**Selecting one of the crystals of space group P1 by its band gap**

Among 16 crystals of space group P1, one was sought whose band gap came to 3.019 eV, to within 0.200 eV. The candidates were calculated one by one with PBE0@PBE, using GPAW. Relaxation of the crystal structures had been carried out earlier, with PBEsol.

Before the search, the mean atomic mass of every candidate was available. These values are listed in the table that follows.

\begin{tabular}{lr}
\hline
candidate & mean atomic mass (u) \\
\hline
Li2H6SeSO10 & 14.5 \\
SnSeS & 76.6 \\
HfSiSnO6 & 46.8 \\
SnO2 & 50.2 \\
Ag2H6SeSO10 & 24.6 \\
Si2GeSnO8 & 31.3 \\
ZrCdAu6Se4S2 & 126.1 \\
Zr7HfO16 & 44.7 \\
MgZnCd2Te2Se2 & 91.0 \\
MgZnCd2TeSe3 & 84.9 \\
Zn4SiGe2SnN8 & 41.6 \\
MgZnCd2Te3Se & 97.0 \\
Cs4H4Se3SO16 & 37.9 \\
AlGaIn2Se6 & 80.0 \\
Li3AlGa2SO5 & 24.9 \\
SiSeS & 46.4 \\
\hline
\end{tabular}

For crystals of space group P1, earlier work had found that the band gap tended to be smaller when the mean atomic mass was higher. This served as a guide in choosing candidates.

1. The first crystal calculated was MgZnCd2Te3Se. Its band gap came out at 2.586 eV.
2. Too low a value led to MgZnCd2Te2Se2, whose mean atomic mass of 91.0 u was lower. The calculation gave 2.614 eV.
3. The result fell short of the target, and a candidate with a lower mean atomic mass was chosen, MgZnCd2TeSe3 at 84.9 u. This gave 2.650 eV.
4. This was too low, so a crystal with a lower mean atomic mass was taken next: SnSeS, whose mean atomic mass was 76.6 u. It gave 2.956 eV.

This crystal matched the target, and the search was complete after four runs.